Target: a minimum direct gap of 3.0 eV, within 0.1 eV. The candidates are 11 crystals that contain selenium. Their minimum direct gap is calculated one by one with PBE0@PBE in GPAW 26.7.0. Relaxation of the structures was done first, with PBEsol.

Each candidate's mean atomic mass is given in the following table.

```
candidate       structure  mean atomic mass (u)
Zn3Cd3Te5Se            Cm                104.20
BaSeS3             P2_1/m                 62.50
MgZn4CdSe6             C2                 72.67
La8Te3Se3N4            Pm                 99.28
Zn2SeS             P6_3mc                 60.45
Cd4SeS3                Pm                 78.10
CsGaSe3            P2_1/c                 87.91
Mg2Cd4Te5Se          Pmm2                101.27
Ir2Se3               Pbcn                124.27
Mg3Se2S             I-4m2                 43.82
K2Se         antifluorite                 52.39
```

Earlier results for crystals that contain selenium show a trend. Those with a higher mean atomic mass mostly have a smaller minimum direct gap. This guides the choice. The rule applies only to crystals that contain selenium. The first candidate is Zn3Cd3Te5Se. Its minimum direct gap comes out at 1.8 eV. That is too low. The next candidate has a lower mean atomic mass. It is MgZn4CdSe6, with a mean atomic mass of 72.67 u. It gives 3.0 eV. That is the crystal looked for. No further candidates are needed.